Minimum direct gap among crystals of space group C2

This entry seeks, among 11 crystals of space group C2, one with a minimum direct gap of 1.9 eV, within 0.2 eV. The minimum direct gap is calculated for one candidate at a time with HSE06@PBE in GPAW. All structures were first relaxed with PBE. The mean atomic mass of each candidate is already known:

| candidate | mean atomic mass (u) |
|---|---|
| SiO2 | 20 |
| SnO2 | 50 |
| GeO2 | 35 |
| In2HgAs2Br2 | 106 |
| GaTlTeSe | 120 |
| Al4N3F3 | 21 |
| Zr2GeO6 | 39 |
| CdHgS2 | 94 |
| PdPtF8 | 45 |
| LiTaNbAgO6 | 48 |
| Li2TaNbO6 | 38 |

Earlier results for crystals of space group C2 show that those with a higher mean atomic mass mostly have a smaller minimum direct gap. This guides the choice among the candidates. PdPtF8 comes first. Its minimum direct gap is 2.4 eV. With the result too high, SnO2 is chosen for its higher mean atomic mass of 50 u. It returns 3.9 eV. Against expectation, the result for SnO2 moves away from the target, so mean atomic mass is not the only influence. With the result too high, In2HgAs2Br2 is chosen for its higher mean atomic mass of 106 u. It returns 2.0 eV. That value meets the target of 1.9 eV, so this crystal is the one looked for.